**BaNaGaIn2P4 (P-42m): volume per atom against strain along [001] under uniaxial stress**

For BaNaGaIn2P4 (P-42m), the strain along [001] under uniaxial stress is adjusted until the calculated volume per atom lies within 0.03 Å³ of 28.84 Å³. All runs use PBE in SIESTA 5.4.2. Calculations are available only at the following settings: -4.5, -3, -1.5 and 0 %.

Starting at 0 %, the result is 28.94 Å³. The setting -3 % is chosen next, since the value so far is too high and stretching a crystal usually gives it more volume. The calculation at -3 % gives 28.62 Å³. Assuming a straight line through the last two results, the target lies near -0.9 %. The run is made at the closest available setting, -1.5 %, and gives 28.78 Å³. The target 28.84 Å³ is bracketed by the results for the adjacent settings -1.5 % and 0 %, and neither result is within the tolerance. Of the two, -1.5 % comes closer, at 28.78 Å³. Interpolating linearly, the target would be reached near -0.9 %.